The density of MoN2 (P-6m2) as a function of biaxial strain in the (0001) plane, with a search for a target value

The question is which biaxial strain in the (0001) plane brings the density of MoN2 (P-6m2) to 7.40 g/cm³ within 0.01 g/cm³. I calculate this with LDA in VASP 6.6.1. Only the settings 0, +0.75, +1.5 and +2.25 % can be calculated here.

I start at 0 %, which gives 7.49 g/cm³. Because stretching a crystal usually lowers its density and the current value is too high, the next setting to try is +1.5 %. It gives 7.31 g/cm³. The last two runs, joined by a straight line, point to about +0.75 %. I take +0.75 % as the nearest setting and obtain 7.40 g/cm³. This is within the tolerance, so I stopped after three runs.